### Search over shear strain between [010] and [001] for a wanted mean nearest-neighbour distance of Ru2AsP (Pmc2_1)

Which shear strain between [010] and [001] gives Ru2AsP (Pmc2_1) a mean nearest-neighbour distance of 2.3356 Å within 0.0005 Å? Runs with PBE in VASP 6.6.1 answer this. Runs are possible only at 0, +2.25, +4.5 and +6.75 %.

At +4.5 %: 2.3304 Å.

Too low. One run does not show which way to go, so a second run at +2.25 %: 2.3272 Å.

A straight line through the last two results points to about +8.2 %. The nearest setting, +6.75 %, gives 2.3359 Å.

That matches 2.3356 Å within tolerance, and the search stops here, after three runs.